The question was which of 10 crystals of space group I4/mmm that contain oxygen reaches a formation energy of -2.705 eV/atom within 0.090 eV/atom, and we answered it by calculating one candidate at a time with PBEsol in VASP.

From earlier calculations, the candidates have the following values of volume per atom.

| candidate | volume per atom (Å³) |
|---|---|
| Ca8Sb4H2O | 23.5 |
| Ca5S4O | 20.9 |
| SiO2 | 17.7 |
| Ba2Hg3As2O2 | 21.5 |
| Lu2MgO4 | 11.4 |
| Ca2Zr2Ni3O8 | 12.0 |
| Pb8Sb4H2O | 25.7 |
| K2Na2Cl2O | 26.1 |
| Nd2FeO4 | 12.8 |
| Pb5S4O | 24.0 |

For crystals of space group I4/mmm that contain oxygen, earlier results show a higher formation energy mostly where the volume per atom is larger, so this trend guides the search. For Lu2MgO4, the first candidate, the formation energy is -3.101 eV/atom. Too low, so a larger volume per atom was needed next. Nd2FeO4, with a volume per atom of 12.8 Å³, yields -2.740 eV/atom. The target, -2.705 eV/atom, is thus matched within the tolerance, and the search ends with this crystal after two runs.